Cd3Te2S (Cm), volume per atom. Want 31.1 Å³, within 0.1 Å³. Will scan pressure. PET-MAD-S 1.6+D3(BJ) calculations in UPET. Settings are limited to 0, 0.5, 1 and 2 GPa. Other values cannot be run.

Initial setting 0.5 GPa. Got 30.8 Å³.

0 GPa is next, because pressure lowers the volume per atom and the value so far is too low. It gives 31.1 Å³. The result is within the tolerance. The search is finished after two runs.